Goal: find the share of Sn replaced by Pb that gives Ge2Sn3C (I-4m2) a mean nearest-neighbour distance of 2.4534 Å, to within 0.0010 Å. Each run is a PBEsol calculation in VASP. Calculations exist for 0, 16.7, 66.7, 83.3 and 100 % and for no other settings.

At 100 %, the first run gives 2.5478 Å. After a first run at the end of the range that came out too high, only one direction is left. 66.7 % gives 2.4975 Å. A linear estimate from the last two runs points to about 38 %. We run the nearest setting, 16.7 %, and get 2.4555 Å. Still short of the target. We go on to 0 %, which gives 2.4529 Å. This is within the tolerance, so the search ends. An interpolation between runs puts exactly 2.4534 Å at about 3.2 %.